The question is which of the 10 crystals that contain antimony reaches a minimum direct gap of 3.645 eV within 0.090 eV. Each candidate gets its own calculation with PBE0@PBE in GPAW 26.7.0. The structures were relaxed with PBEsol before these calculations.

The mean atomic mass of each candidate is listed below. These values are already known.

| candidate | structure | mean atomic mass (u) |
|---|---|---|
| Al2SbAs | P3m1 | 62.7 |
| B2SbAs | R3m | 54.6 |
| Al6SbAsP4 | Cm | 40.2 |
| Al2InSb3 | I-4m2 | 89.0 |
| AlGaIn2Sb4 | P-4m2 | 101.7 |
| Li3Sb | Fm-3m | 35.6 |
| Al2GaSb3 | Imm2 | 81.5 |
| B2SbP | R3m | 43.6 |
| Ga5SbAs2P2 | Cm | 68.2 |
| TaSbO5 | I4mm | 54.7 |

In crystals that contain antimony, mean atomic mass and minimum direct gap mostly move in opposite directions, according to earlier results. So a higher mean atomic mass points to a smaller minimum direct gap. This guides the choice.

The search starts with Ga5SbAs2P2. The result is 1.938 eV. Since this falls short of the target, the search moves to a lower mean atomic mass. Li3Sb has 35.6 u and gives 3.796 eV. By a straight line through the last two results, the target lies near a mean atomic mass of 38.2 u. Al6SbAsP4 comes closest among the rest (40.2 u) and gives 2.390 eV. After three runs, the search stops here. The wanted crystal should have a mean atomic mass from 35.6 u to 40.2 u. This follows from the results so far and the search rule. No remaining candidate lies in that window. The closest result was for Li3Sb, with 3.796 eV.